The aim is to find the volume per atom at which the pressure of Pb (fcc) equals −1.9 GPa to within 0.2 GPa. Calculations were performed with SVWN5 in VASP. Calculations are available only at 29.11, 29.716, 30.323, 31.535 and 32.142 Å³.

At 29.11 Å³, the first calculation yields −0.3 GPa. The value obtained so far is too high, and a smaller volume means a higher pressure. The search therefore moved to 30.323 Å³, where the result is −2.3 GPa. The target is bracketed by the runs at 29.11 Å³ and 30.323 Å³. A run at 29.716 Å³, between them, yields −1.4 GPa. The target of −1.9 GPa lies between the results for the neighbouring settings 29.716 Å³ and 30.323 Å³, but neither is within the tolerance. The closest is 30.323 Å³, with −2.3 GPa. Linear interpolation between the two results reaches the target at about 30.05 Å³.

The runs described above are listed below in the order in which they were performed.

\begin{tabular}{lr}
\hline
volume per atom (Å³) & pressure (GPa) \\
\hline
29.11 & -0.3 \\
30.323 & -2.3 \\
29.716 & -1.4 \\
\hline
\end{tabular}